For In5As4P (I-4m2), the biaxial strain in the (001) plane is varied until the mean nearest-neighbour distance reaches 2.6333 Å within 0.0020 Å. All runs use PET-OMat-S+D3(BJ) in UPET. Calculations can be performed at 0, +1.5, +3 and +4.5 % only.

At 0 %, the first run yields 2.6224 Å.

The current value is too low. Since stretching a crystal usually moves its atoms apart, the next run uses +1.5 %, which gives 2.6341 Å.

This value is close enough to the target, and the search stops here.